Here the task is to find, among 13 point defects in crystals that contain sulfur, a crystal whose defect formation energy is 2.5 eV, with a tolerance of 0.1 eV. Each candidate is calculated separately with PET-OMAD-S, running UPET 0.3.1. The table below lists the maximum shift of a host atom of every candidate, taken from earlier calculations.

| candidate | crystal structure | defect | max. shift of a host atom (Å) |
|---|---|---|---|
| CuAsS | Pnma | Ar interstitial, cell of 25 atoms | 1.96 |
| Hf9W4S | P6_3/mmc | S interstitial, cell of 29 atoms | 0.16 |
| NbCo2SbS2 | Pmn2_1 | S vacancy (next to 3 Co and 1 Nb), cell of 23 atoms | 0.15 |
| Cd2TeS | P3m1 | S vacancy, −0.75% biaxial strain in the (0001) plane, cell of 35 atoms | 1.02 |
| ScBiTeSeS | – | Te-on-S antisite (next to 2 Bi and 4 Sc), sheet, cell of 20 atoms | 0.24 |
| CdPb2SeS2 | P3m1 | S-on-Se antisite, cell of 24 atoms | 0.08 |
| Zn4TeSeS2 | P3m1 | Te vacancy (site 1 of 2), cell of 47 atoms | 0.70 |
| Hf2SnS6 | – | S vacancy (next to 3 Hf), sheet, cell of 26 atoms | 0.41 |
| Cd3SeS2 | P3m1 | Cd interstitial, cell of 37 atoms | 0.16 |
| SnPbTeS | R3m | Te-on-Sn antisite, cell of 28 atoms | 0.42 |
| Zn3CdS4 | P-43m | Cd-on-Zn antisite, cell of 32 atoms | 0.16 |
| Zn2CdSeS2 | Imm2 | Zn-on-Cd antisite, cell of 30 atoms | 0.15 |
| Zn7CdS8 | P3m1 | S vacancy (site 8 of 8), cell of 47 atoms | 0.89 |

Among point defects in crystals that contain sulfur, a larger maximum shift of a host atom has mostly gone with a higher defect formation energy in earlier results, so I let that steer the search.

1. I start with the S interstitial in Hf9W4S, whose defect formation energy comes out at -2.7 eV.
2. The value falls short, so I look for a larger maximum shift of a host atom and pick the Ar interstitial in CuAsS, at 1.96 Å. Its result is 3.0 eV.
3. Too high, then. I move to the S vacancy in Cd2TeS, whose maximum shift of a host atom is smaller at 1.02 Å, and get 2.5 eV.

The result lies within the tolerance of the target, which makes this the crystal I wanted.